Tuning the minimum direct gap of Ga3InP4 (Cm) by biaxial strain in the (100) plane

The question considered here is the biaxial strain in the (100) plane at which Ga3InP4 (Cm) attains a minimum direct gap of 2.036 eV, with a tolerance of 0.030 eV. Calculations with GLLB-SC, carried out in GPAW 26.7.0, are used to answer it. The crystal structures had been relaxed with PBEsol beforehand. Calculations are available only at 0, +1.2, +2.4 and +3.6 %.

The search begins at 0 %, where the result is 2.110 eV.

A value that is too high at the very edge of the range leaves only one direction open. Accordingly, +1.2 % is tried next, with a result of 1.936 eV. No available setting meets the target. The results for the adjacent settings 0 % and +1.2 % bracket 2.036 eV, yet both fall outside the tolerance. The nearest result is that of 0 %, namely 2.110 eV, and a straight line between the two results reaches the target at roughly +0.5 %.